The formation energy of crystals of space group R-3m: locating a target value

The question to be answered is which of 10 crystals of space group R-3m has a formation energy of -2.1834 eV/atom, within 0.0900 eV/atom. The formation energy is calculated for one candidate at a time with PET-MAD-S 1.6 in UPET.

Values of mean atomic mass, already available for all candidates, are listed here.

```
candidate  mean atomic mass (u)
RuMo                         99
TiMoC2                       42
MgS2                         29
Sn4As3                      100
ScHfN2                       63
Zn6InBi                      90
Hf4WSi5                     104
ScTlSe2                     102
Tl2CS                       113
LiYF4                        29
```

Among crystals of space group R-3m, a higher mean atomic mass has mostly been found to go with a higher formation energy. The choice of candidates is guided accordingly. For Hf4WSi5, taken first, the formation energy comes out as -0.3753 eV/atom. The value lies above the target. A candidate with a lower mean atomic mass is therefore needed, and ScHfN2, with 63 u, is calculated, giving -2.1434 eV/atom. The search is concluded here, as this crystal gives the required value.